Among 11 films with (11-20) faces, which one has a surface energy close to 1.029 J/m²? We accept anything within 0.030 J/m². Each run is a PET-OMAD-S calculation in UPET 0.3.1.

Earlier calculations already give the mean nearest-neighbour distance for each candidate. The table shows them.

| candidate | crystal structure | film | mean nearest-neighbour distance (Å) |
|---|---|---|---|
| MgCdAsCl(11-20) | P3m1 | 8.8 Å | 2.51 |
| Si3Ge2Sn2C3(11-20) | R3m | 5.4 Å | 1.99 |
| MgZnSe2(11-20) | R3m | 10.2 Å | 2.44 |
| TiCrC2(11-20) | R-3m | 7.3 Å | 1.96 |
| LiTaO3(11-20) | R3c | 5.1 Å | 1.86 |
| AlCdAsSe(11-20) | R3m | 4.1 Å | 2.44 |
| In4CdAs4S(11-20) | R3m | 6.5 Å | 2.58 |
| Al2GaP2N(11-20) | P3m1 | 3.6 Å | 2.07 |
| GaAlP2(11-20) | R3m | 11.7 Å | 2.34 |
| GaIn4SbAs4(11-20) | R3m | 4.3 Å | 2.57 |
| KBiS2(11-20) | R-3m | 6.2 Å | 2.85 |

Here is a rule of thumb for films with (11-20) faces. When the mean nearest-neighbour distance is larger, the surface energy is mostly lower. Earlier results support this, and we use it to choose.

1. Take GaAlP2(11-20) first. It gives 0.950 J/m².
2. Below target. We go to Al2GaP2N(11-20), with its smaller mean nearest-neighbour distance of 2.07 Å, and get 0.477 J/m².
3. That is a step back. Al2GaP2N(11-20) moved away from the target, against the trend. So the mean nearest-neighbour distance alone does not decide it. We fell short. So we pick LiTaO3(11-20), which has a smaller mean nearest-neighbour distance of 1.86 Å. The result is 1.136 J/m².
4. Use the last two results for a linear estimate. It gives a mean nearest-neighbour distance near 1.89 Å. The best match left is TiCrC2(11-20), at 1.96 Å, which gives 2.960 J/m².
5. With TiCrC2(11-20), we got further from the target. The rule of thumb did not hold here. The mean nearest-neighbour distance clearly is not the whole story. Being too high, this value points to a crystal with a larger mean nearest-neighbour distance. Si3Ge2Sn2C3(11-20), with 1.99 Å, is calculated next and gives 1.023 J/m².

That is close enough to the target. This crystal is the one, and it took five runs to find.